## Tuning the minimum direct gap of LiNbO3 (R3c) through the strain along [11-20] under uniaxial stress

To see where the minimum direct gap of LiNbO3 (R3c) comes to 3.44 eV within 0.01 eV, I varied the strain along [11-20] under uniaxial stress and calculated each case with PBE in VASP 6.6.1. All structures had been relaxed with PBEsol first, and I used them as they were. I can't choose the setting freely. The runs can be done at -3, -2, -1 and 0 % and at no other values.

The first calculation was at 0 %. It came out at 3.48 eV. The value from my first run was too high, and that run had used the last setting available in that direction. That left one side only, so I tried -2 % and got 3.39 eV. A linear estimate from the two latest runs gives about -0.9 %. The nearest available setting is -1 %, and there the result was 3.44 eV. Close enough to the target, so I stopped here.